Which of the crystals that contain silicon has the wanted transverse speed of sound

Among 12 crystals that contain silicon, one with a transverse speed of sound of 2.36 km/s is wanted. Results within 0.06 km/s count as a match. The transverse speed of sound comes from PET-OMat-S calculations in UPET, done for one candidate after another.

The following table gives the mean atomic mass of each candidate, which is already known.

| candidate | mean atomic mass (u) |
|---|---|
| TaWSi3Ge (Amm2) | 87 |
| TiPdPt2Si4 (Pm) | 82 |
| IrRuSi4 (R-3m) | 68 |
| Ti2Ni2PtSi (P2_1/m) | 73 |
| WMoSiC (Pmm2) | 80 |
| Nb3Co3SiGe2 (P-62m) | 70 |
| HfFePdSi2 (I-4m2) | 79 |
| LiZrSiP (P4/nmm) | 39 |
| CoNi3SiGe (P3m1) | 56 |
| TiNiSi4 (R-3m) | 36 |
| LiFe3Co3Si4 (R3m) | 42 |
| Ta2SiN (P4/mmm) | 101 |

Among crystals that contain silicon, a higher mean atomic mass mostly goes with a lower transverse speed of sound. This is known from earlier results. It helps us choose the next candidate. The first crystal to be calculated is LiFe3Co3Si4. It gives 3.70 km/s. Since the value is too high, the search moves to a higher mean atomic mass. The next candidate is TiPdPt2Si4, with 82 u. It gives 2.36 km/s. This crystal meets the target. No further candidates need to be checked.